## Going through crystals of three elements to match a maximum zone-centre phonon frequency without LO shift

Which of 8 crystals of three elements has a maximum zone-centre phonon frequency without LO shift of 658.68 cm⁻¹, within 20.00 cm⁻¹? To find out, we run PET-OMAD-S calculations in UPET 0.3.1, one candidate per run. Earlier calculations have the mean nearest-neighbour distance for all the candidates, listed below.

| candidate | structure | mean nearest-neighbour distance (Å) |
|---|---|---|
| Nb6As5P | C2 | 2.5689 |
| Zn3Pt3Ge2 | R3m | 2.4861 |
| ZnPbSe2 | I4/mcm | 2.6639 |
| Ca6MgAu | C2/m | 3.1226 |
| Hf7NbSi8 | Pmmm | 2.6736 |
| Zn3HgS4 | Pm | 2.3417 |
| Mo3B2C | Amm2 | 1.8833 |
| Sn4TeS3 | R-3m | 2.9108 |

Earlier results for crystals of three elements show that those with a larger mean nearest-neighbour distance mostly have a lower maximum zone-centre phonon frequency without LO shift, so we use that to choose.

Starting with ZnPbSe2, we get a maximum zone-centre phonon frequency without LO shift of 219.97 cm⁻¹.

This undershoots. The search turns to Zn3HgS4, whose mean nearest-neighbour distance is smaller at 2.3417 Å. The result is 337.98 cm⁻¹.

Below the target. Next is Mo3B2C, whose mean nearest-neighbour distance is smaller at 1.8833 Å, giving 1171.73 cm⁻¹.

Between 1.8833 Å and 2.3417 Å: that's the mean nearest-neighbour distance the wanted crystal should have, judging by the results and the rule we followed. Unfortunately, none of the untried candidates has a mean nearest-neighbour distance in that interval, so there's nothing left to pick. Of the three runs we made, the one that got nearest was for Zn3HgS4, at 337.98 cm⁻¹.